### The ionisation energy of films with (11-20) faces and selection of a candidate with the target value

A crystal with an ionisation energy of 6.25 eV, within 0.05 eV, was searched for among 10 films with (11-20) faces. To this end, the ionisation energy was computed with SIESTA, using LDA, for one candidate at a time. All calculations were performed on geometries previously relaxed with PBE.

Values of the band gap are available from earlier calculations for all candidates and are collected in the following table.

| candidate | crystal structure | film | band gap (eV) |
|---|---|---|---|
| YAgF4(11-20) | R-3m | 7.9 Å | 2.57 |
| Zn3Cd2SeS4(11-20) | R3m | 8.0 Å | 2.06 |
| Ga5As4P(11-20) | R3m | 8.1 Å | 1.10 |
| MgO(11-20) | P6_3/mmc | 3.5 Å | 3.24 |
| Y4CdAs4S(11-20) | R3m | 4.5 Å | 0.84 |
| InAs(11-20) | wurtzite | 8.7 Å | 1.00 |
| AlInS3(11-20) | R3c | 9.5 Å | 1.20 |
| MgZn4S5(11-20) | R3m | 5.8 Å | 2.89 |
| AlGa2In2As5(11-20) | R3m | 6.3 Å | 0.45 |
| Al4GaSb5(11-20) | R3m | 8.8 Å | 0.77 |

Earlier results for films with (11-20) faces show that those with a larger band gap mostly have a higher ionisation energy. This trend was used to guide the choice of candidates. The calculation for InAs(11-20), chosen as the first candidate, yielded 5.27 eV. A crystal with a larger band gap was required, since the result was too low. For YAgF4(11-20), with 2.57 eV, the calculation yielded 6.31 eV. The result lay above the target. Accordingly, a candidate with a smaller band gap was selected, namely AlInS3(11-20) (1.20 eV), which gave 6.22 eV. This crystal is therefore the one that was sought, and the search was ended.